Which of 12 crystals that contain iron has a mean nearest-neighbour distance of 2.494 Å, within 0.020 Å? The mean nearest-neighbour distance is calculated with PBE in VASP, one candidate at a time. The following table gives the known mean atomic mass of each candidate.

```
candidate	structure	mean atomic mass (u)
TaFeGePbO6	F-43m	61.26
FeMo	R-3m	75.90
Fe2Ag3Pd3	P4mm	94.32
MnFeNi3Pd3	P-4m2	75.77
Sr2ZrFeO6	Fm-3m	41.83
Zn13Fe	C2/m	64.70
FeNiAu2	P4/mmm	127.12
AlInFe2Cu2	P-6m2	63.43
FeCo2Pd	P4mm	70.03
Fe4Co3	R-3m	57.17
TiFeCoPt	P4mm	89.43
Mn2FePt	P4/mmm	90.20
```

Earlier results for crystals that contain iron show that a higher mean atomic mass mostly goes with a larger mean nearest-neighbour distance. This guides the choice of candidates.

The search starts with FeNiAu2, which gives 2.717 Å. Too high. Next is a crystal with a lower mean atomic mass: Fe2Ag3Pd3, at 94.32 u. It gives 2.736 Å. The result for Fe2Ag3Pd3 moved away from the target, against the rule of thumb, so mean atomic mass is not all that counts. Since the value was too high, the next candidate had a lower mean atomic mass. This was FeCo2Pd, with a mean atomic mass of 70.03 u, and it gave 2.502 Å. That is close enough to the target, and this crystal is the one looked for.